Among 12 crystals that contain nitrogen, which reaches a longitudinal speed of sound of 6.555 km/s to within 0.100 km/s? UPET calculations with PET-OMAD-S, one candidate at a time, will tell.

Table: volume per atom of each candidate, from earlier calculations.

```
candidate,volume per atom (Å³)
Hf3Ti5N8 (Pmmm),10.19
Zr2Hf3N5 (Immm),11.53
Sc4AlN5 (Immm),10.62
Ta2VN3 (P-6m2),9.96
YScIn4N6 (Cm),15.63
HfSiGeN4 (Pm),12.92
Hf3CN2 (P2_1/m),11.66
ScAlGa2N4 (P3m1),11.83
Zr2HfTaN4 (P3m1),11.27
HfTi2TaN4 (P3m1),10.10
HfMo5N6 (C2/m),10.10
Al3GaInB3N8 (Pm),9.24
```

The volume per atom serves as a guide here, since earlier results for crystals that contain nitrogen show that a larger volume per atom mostly comes with a lower longitudinal speed of sound. First run: YScIn4N6, giving 5.517 km/s. Since that is too low, HfSiGeN4, with a smaller volume per atom of 12.92 Å³, is next. Result: 6.482 km/s. The crystal fits the target 6.555 km/s. The search is finished.